The task is to find which of 11 crystals of space group Imm2 that contain phosphorus has a minimum optical phonon frequency of 13.03 cm⁻¹, within 2.00 cm⁻¹. The minimum optical phonon frequency is computed with PET-OMat-S in UPET, one candidate at a time. Each candidate's mean atomic mass is known beforehand and appears in the table below.

| candidate | mean atomic mass (u) |
|---|---|
| GaIn4Bi2P3 | 104.0 |
| Al5As2P3 | 37.8 |
| Ga5P4N | 48.7 |
| AlIn2As2P | 72.9 |
| In7AsP6 | 76.0 |
| GaIn4As2P3 | 77.2 |
| GaIn4P5 | 68.4 |
| Ga3As2P | 65.0 |
| In7As2P3N2 | 76.8 |
| GaIn4Sb2P3 | 86.5 |
| In3As2P | 87.5 |

For crystals of space group Imm2 that contain phosphorus, previous results indicate that the minimum optical phonon frequency mostly falls as the mean atomic mass rises: a higher mean atomic mass tends to mean a lower minimum optical phonon frequency. The choice of candidate follows this trend.

Starting with AlIn2As2P, we obtain 52.37 cm⁻¹.

To bring the value down toward the target, we try a higher mean atomic mass. GaIn4Bi2P3, at 104.0 u, gives 11.71 cm⁻¹.

This is close enough to the target, and the search among the candidates ends here after two runs.